A target elastic constant C11 sought within crystals that contain aluminium

The question addressed here is which of 9 crystals that contain aluminium reaches an elastic constant C11 of 282.1 GPa, with a tolerance of 10.0 GPa. It is answered by calculating the elastic constant C11 with PET-OMAD-S in UPET 0.3.1, candidate by candidate.

Earlier calculations provide the volume per atom for every candidate, as given in the following table.

| candidate | volume per atom (Å³) |
|---|---|
| GaAlN2 (P4/mmm) | 8.879 |
| CaAl2C2 (P-3m1) | 12.829 |
| AlPt (P2_13) | 14.406 |
| YAlAg2 (Heusler) | 19.118 |
| Ti4AlInN2 (P-6m2) | 13.438 |
| Sc2AlIn2N5 (R3m) | 11.140 |
| ScAlGa2N4 (P3m1) | 11.831 |
| Al6CuAg (P4/mmm) | 15.409 |
| Al2SbAs (P-4m2) | 25.904 |

Among crystals that contain aluminium, earlier results indicate that a larger volume per atom mostly goes with a lower elastic constant C11. The choice of candidates follows this trend.

For the first candidate, Al2SbAs, the calculation yields 107.0 GPa. Too low. The search turns to YAlAg2, whose volume per atom of 19.118 Å³ is smaller, and finds 103.5 GPa. The calculation for YAlAg2 does not follow the rule of thumb, as the result moves away from the target. Other factors besides the volume per atom therefore play a part, and further candidates are examined. With the value too low, CaAl2C2 is chosen next for its smaller volume per atom of 12.829 Å³. The calculation returns 283.0 GPa. This is close enough to the target of 282.1 GPa, and the search concludes with this crystal after three runs.